Calculations with PET-OMAD-S in UPET 0.3.1 were run on one candidate at a time to find which of 15 crystals that contain lithium had a longitudinal speed of sound of 4.426 km/s, within 0.100 km/s.

For each candidate, volume per atom was available from earlier calculations and is shown here.

| candidate | volume per atom (Å³) |
|---|---|
| LiTl (CsCl type) | 19.93 |
| LiZnPTeSe3 (P1) | 25.66 |
| LiIn2Ru (Heusler) | 16.60 |
| LiPt2 (cubic Laves) | 16.50 |
| LiPF6 (R-3) | 11.35 |
| Li2InRh (F-43m) | 15.08 |
| Li3Sb (Fm-3m) | 17.04 |
| Li2AlAg (F-43m) | 15.13 |
| Li7Pb2 (Cmmm) | 18.08 |
| Li2NbBiO6 (R-3) | 11.21 |
| CsLiSe (P4/nmm) | 27.92 |
| Li2NbVO6 (R3) | 9.93 |
| Li6MoSiO8 (Pm) | 10.50 |
| Li2S (antifluorite) | 15.05 |
| LiNbO3 (R-3) | 11.03 |

In earlier results for crystals that contain lithium, a lower longitudinal speed of sound was mostly found where the volume per atom was larger. This trend guided the search. The first candidate was Li2NbBiO6, with a longitudinal speed of sound of 5.914 km/s. The result was above the target, so the next candidate had a larger volume per atom. This was Li3Sb (17.04 Å³), which gave 4.257 km/s. A straight line through the last two results put the target at a volume per atom of about 16.45 Å³. Of the remaining candidates, LiPt2 came nearest, with 16.50 Å³, and it gave 4.457 km/s. Its result lay close enough to the target of 4.426 km/s, so this was the crystal that was looked for.